## Matching a set maximum atomic spin moment within crystals that contain selenium

Using PBE+U in VASP, the maximum atomic spin moment is calculated candidate by candidate until one of the 9 crystals that contain selenium comes within 0.20 μB of 4.71 μB. Each candidate's volume per atom comes from earlier calculations and is shown in the following table.

| candidate | volume per atom (Å³) |
|---|---|
| GdInSe2O (P4/nmm) | 22.2 |
| Li2V3SeO8 (R-3m) | 11.1 |
| NaVSeO4 (P-3m1) | 13.8 |
| SrGd2ZnSe5 (I4/mcm) | 25.5 |
| VSeO4 (P2_1/c) | 13.3 |
| Ba2NiSe3O9 (P-1) | 17.1 |
| Ba2CrSeO6 (Fm-3m) | 13.2 |
| EuPt2Se3 (P4_12_12) | 26.8 |
| Cr2Se3O9 (P6_3/m) | 15.2 |

For crystals that contain selenium, earlier results suggest that the maximum atomic spin moment is mostly larger where the volume per atom is larger. Candidates are chosen with this in mind.

First in line is VSeO4, with a maximum atomic spin moment of 1.07 μB. Since the value is below the target, a candidate with a larger volume per atom is chosen: GdInSe2O, at 22.2 Å³. Its result is 6.85 μB. Drawing a straight line through the last two points, the target lies near a volume per atom of 18.9 Å³. The closest candidate left is Ba2NiSe3O9, at 17.1 Å³, with a result of 1.80 μB. Search result: no match. Based on the results so far and the rule that guided the search, the wanted crystal should have a volume per atom between 17.1 Å³ and 22.2 Å³, but none of the untried candidates falls in that range. The closest value came from GdInSe2O, at 6.85 μB.